Search for a target surface energy among films with (110) faces

Among 15 films with (110) faces, the one with a surface energy of 0.84 J/m², within 0.09 J/m², is sought. Candidates are calculated one after another with PET-OMAD-S+D3(BJ), using UPET 0.3.1. The candidates and their mean nearest-neighbour distances, taken from earlier calculations, are as follows.

| candidate | crystal structure | film | mean nearest-neighbour distance (Å) |
|---|---|---|---|
| NaAgO(110) | I4/mmm | 6.6 Å | 2.115 |
| AgCl(110) | rock salt | 9.6 Å | 2.649 |
| HfO2(110) | Pca2_1 | 7.2 Å | 2.006 |
| CuInS2(110) | I-42d | 3.9 Å | 2.283 |
| BaTe(110) | rock salt | 9.8 Å | 3.335 |
| AlSb(110) | zinc blende | 6.5 Å | 2.642 |
| YSc2N3(110) | I4/mmm | 9.3 Å | 2.196 |
| ZnSnAs2(110) | I-42d | 4.1 Å | 2.467 |
| NbAs(110) | I4_1md | 7.3 Å | 2.526 |
| SnO2(110) | rutile | 6.7 Å | 2.009 |
| ScInN2(110) | P4/mmm | 11.3 Å | 2.223 |
| MgO(110) | rock salt | 4.5 Å | 2.054 |
| GaCuSe2(110) | I-42d | 5.9 Å | 2.343 |
| NaBr(110) | rock salt | 12.6 Å | 2.866 |
| AlN(110) | zinc blende | 6.2 Å | 1.821 |

Earlier results for films with (110) faces show that a larger mean nearest-neighbour distance mostly goes with a lower surface energy. This tendency guided the choice of candidates. The first candidate is HfO2(110), with a calculated surface energy of 2.07 J/m². The value exceeds the target. The next candidate therefore has a larger mean nearest-neighbour distance: NbAs(110), at 2.526 Å, which gives 2.85 J/m². For NbAs(110), the value departs from the target against the expected trend. This shows that other factors besides the mean nearest-neighbour distance play a part. The search continues. To lower the result, a candidate with a larger mean nearest-neighbour distance is selected: BaTe(110) (3.335 Å), giving 0.70 J/m². The value falls short of the target. The next candidate therefore has a smaller mean nearest-neighbour distance: NaBr(110), at 2.866 Å, which gives 0.50 J/m². NaBr(110) does not follow the rule of thumb, as its result lies further from the target. Factors other than the mean nearest-neighbour distance thus contribute. The search proceeds. Since the result is too low, AgCl(110) is chosen next for its smaller mean nearest-neighbour distance of 2.649 Å. Its calculated value is 0.70 J/m². To raise the result, a candidate with a smaller mean nearest-neighbour distance is selected: AlSb(110) (2.642 Å), giving 0.86 J/m². As the result lies within the tolerance, the search ended with this crystal.